For SnO (P4/nmm), the share of Sn replaced by Ge is changed until the band gap is 1.673 eV, within 0.050 eV. All runs are done with HSEsol in VASP. These calculations start from structures relaxed with a different method, rVV10. Only the values 0, 25, 50, 75 and 100 % can be sampled in the calculations.

The first run, at 100 %, gives 1.846 eV.

Run one used the outermost setting, and the value came out too high. The remaining settings are all on one side. The search moved to 50 %. This run gave 1.510 eV.

From a straight line through the last two points, the target lies at about 74 %. The run at 75 % gives 1.662 eV.

The result is within the tolerance, so the search stops. In total we made three runs.

All runs described above are listed below in the order they were made.

```
share replaced (%)  band gap (eV)
100                         1.846
50                          1.510
75                          1.662
```